Which of 16 crystals of space group P2_1 has a bulk modulus of 156.4 GPa, to within 6.0 GPa? Each candidate is calculated in turn with SevenNet-l3i5 in SevenNet.

Each candidate's volume per atom is already known from earlier work and is given in the table below.

| candidate | volume per atom (Å³) |
|---|---|
| FeCoSn2 | 16.2 |
| WMoO6 | 14.5 |
| MnFeGe2 | 13.0 |
| ScNbO4 | 11.3 |
| ZrHf3O8 | 11.8 |
| NiRuGe2 | 14.0 |
| Al2NiRu | 13.3 |
| MnReGe2 | 14.5 |
| Ir2SiGe | 14.9 |
| SiGeP2O | 18.3 |
| Ru4Si3Ge | 13.7 |
| CoPdGe2 | 14.5 |
| Ru2SiGe | 14.1 |
| CoIrSi2 | 12.3 |
| CoIrSiGe | 13.4 |
| CoRuSi2 | 12.2 |

In earlier results for crystals of space group P2_1, those with a larger volume per atom have mostly had a lower bulk modulus. This trend, which holds for crystals of space group P2_1, is used to guide the choice.

The first calculation, for MnReGe2, gives a bulk modulus of 145.8 GPa.

This is too low, so a crystal with a smaller volume per atom is tried next: Ru2SiGe, whose volume per atom is 14.1 Å³. It gives 143.9 GPa.

For Ru2SiGe the result moves away from the target, which shows that the volume per atom does not decide everything. As the result is too low, the search moves to a smaller volume per atom, choosing Ru4Si3Ge (13.7 Å³). This gives 145.4 GPa.

Since this lies below the target, the next candidate is Al2NiRu, with a smaller volume per atom of 13.3 Å³. It gives 161.1 GPa.

This is the crystal that matches 156.4 GPa, so the search finishes here.